Goal: find, among 14 crystals of two elements, a crystal with a density of 2.3 g/cm³, within 0.4 g/cm³. We run PET-MAD-S 1.6 in UPET on one candidate at a time. What we do know up front is the mean atomic mass of every candidate:

```
candidate	structure	mean atomic mass (u)
LaPt2	cubic Laves	176
SiB6	Pm-3m	13
Ta5Si3	I4/mcm	124
ZrS2	P4_2/nmc	52
PdAs2	Pa-3	85
AlSb	P6_3/mmc	74
SnC7	Cm	25
InAu	Pm	156
Ag3Sb	P-6m2	111
La2Sn	P6_3/mmc	132
Hf5Ga3	P6_3/mcm	138
NiSe	NiAs type	69
MgZn	Amm2	45
CdAs	Pbca	94
```

Looking at earlier results for crystals of two elements, we see that a higher mean atomic mass usually comes with a higher density. That tells us where to look.

1. We begin with LaPt2 and get a density of 14.6 g/cm³.
2. The value being too high, the search turns to SiB6, which has a lower mean atomic mass (13 u). Its calculated value is 2.2 g/cm³.

SiB6 comes out at 2.2 g/cm³, within range of 2.3 g/cm³. We're done after two runs.